### Search among crystals of space group Cmme for a given density of states near the Fermi level

A crystal with a density of states near the Fermi level of 0.663 states/eV per atom (tolerance 0.030 states/eV per atom) is sought among 12 crystals of space group Cmme. Each candidate is calculated in turn, using PBE in VASP. For reference, the volume per atom of each candidate, known from previous calculations, is tabulated here.

```
candidate  volume per atom (Å³)
Mg3BiAs                  27.318
CoRu                     12.936
InSn                     27.951
NbW                      16.997
InAuS                    31.350
Zn3BiAs                  24.336
Hg3BiAs                  28.924
TaW                      17.087
Cd3BiAs                  29.866
FeCo                     11.383
Cd3SbP                   27.582
Zn3AsP                   19.846
```

Previous results show that, for crystals of space group Cmme, the volumes per atom and densities of states near the Fermi level mostly move in opposite directions: a larger volume per atom goes with a lower density of states near the Fermi level. The choice was made accordingly. First run, FeCo: density of states near the Fermi level 1.048 states/eV per atom. The value exceeds the target. A larger volume per atom is chosen, that of NbW (16.997 Å³), giving 0.649 states/eV per atom. The crystal sought is therefore this one. No further candidates were examined.